## Which share of Cd replaced by Zn brings the Young's modulus of CdO (rock salt) to its target value

Our aim was to locate the share of Cd replaced by Zn at which CdO (rock salt) has a Young's modulus of 164.0 GPa, allowing a deviation of 0.9 GPa, and we did this through a series of PBE calculations in SIESTA. The set of settings we were able to run comprises 0, 25, 50, 75 and 100 % and nothing else.

The first run, at 75 %, gave 166.0 GPa.

The result lay too high. To learn which way to move, we ran a second calculation at 100 %, giving 235.0 GPa.

Since the previous step led away from the target, the next run was placed on the opposite side, at 50 %, giving 161.5 GPa.

With the neighbouring settings 50 % and 75 % bracketing the target of 164.0 GPa but neither result within the tolerance, the search concluded without success. Of the two, 75 % came nearest, at 166.0 GPa. Linear interpolation between them gives an estimate of about 64 %.